The question is which of 13 crystals that contain nitrogen has an elastic constant C11 of 268 GPa, within 9 GPa. I calculated the elastic constant C11 with PET-OMat-S in UPET 0.3.1, one candidate at a time. From earlier calculations we already know the formation energy of every candidate:

\begin{tabular}{lr}
\hline
candidate & formation energy (eV/atom) \\
\hline
Zr8N5 (P-4m2) & -1.444 \\
Ti2VCN2 (I4/mmm) & -1.319 \\
YScAl2N4 (R3m) & -1.389 \\
Mg4OsN4 (P-43m) & 0.069 \\
TiSi4GeN8 (I-4) & -0.903 \\
Al4GaBN6 (P3m1) & -1.093 \\
V3CdN (Pm-3m) & -0.401 \\
Mn3GaN (Pm-3m) & -0.341 \\
ZnBi3N (Pm-3m) & 0.576 \\
Ti2CrN3 (I4/mmm) & -1.336 \\
Nb5CN4 (R-3m) & -0.849 \\
Y3Sc3AlN7 (R3m) & -1.688 \\
InB2N3 (P3m1) & -0.097 \\
\hline
\end{tabular}

What helps here is that, in earlier results for crystals that contain nitrogen, a higher formation energy has mostly come with a lower elastic constant C11. So the formation energy can guide which one to check.

1. The first calculation is for ZnBi3N. It gives 126 GPa.
2. Too low. Moving to a lower formation energy, the next candidate is Mn3GaN (-0.341 eV/atom), which gives 270 GPa.

This one meets the target of 268 GPa, so the search ends here after two runs.